We are looking for a crystal among 16 crystals of space group P3m1 that contain sulfur whose density is 5.129 g/cm³ to within 0.100 g/cm³. The density is calculated for one candidate after another, using PET-OMat-S+D3(BJ) in UPET 0.3.1. To guide the search, we can use the mean atomic mass of each candidate, which is already known and given in the table.

<table>
<tr><th>candidate</th><th>mean atomic mass (u)</th></tr>
<tr><td>Zr2HfSeS5</td><td>66.7</td></tr>
<tr><td>VSnS4</td><td>49.6</td></tr>
<tr><td>In4Te2SeS</td><td>103.2</td></tr>
<tr><td>Zn3Hg3Te5S</td><td>122.3</td></tr>
<tr><td>Zn3CdTe2S2</td><td>78.5</td></tr>
<tr><td>Cd4SeS3</td><td>78.1</td></tr>
<tr><td>CdHg3S4</td><td>105.3</td></tr>
<tr><td>GaIn3TeSeS2</td><td>85.6</td></tr>
<tr><td>PtSn2SeS5</td><td>74.6</td></tr>
<tr><td>ZnHgS2</td><td>82.5</td></tr>
<tr><td>TiSnSeS3</td><td>57.0</td></tr>
<tr><td>ZrHf2Se2S4</td><td>81.6</td></tr>
<tr><td>MgCdTeS</td><td>74.1</td></tr>
<tr><td>TiSn2Se3S3</td><td>68.7</td></tr>
<tr><td>Ga4TeS3</td><td>62.8</td></tr>
<tr><td>Zn3Se2S</td><td>64.4</td></tr>
</table>

Earlier results for crystals of space group P3m1 that contain sulfur show that those with a higher mean atomic mass mostly have a higher density. We used this to guide our choice of candidates.

The calculation for TiSn2Se3S3, the first candidate, gives 5.016 g/cm³. The result is below the target. Following the rule of thumb, we turn to a higher mean atomic mass and try MgCdTeS (74.1 u), which gives 4.305 g/cm³. Against the rule of thumb, MgCdTeS takes us further from the target. The mean atomic mass is clearly not the whole story, but the search goes on. Since we are below the target, we look for a higher mean atomic mass. For GaIn3TeSeS2 it is 85.6 u, and the result is 5.084 g/cm³. With this result the crystal meets the requirement, and the search stops.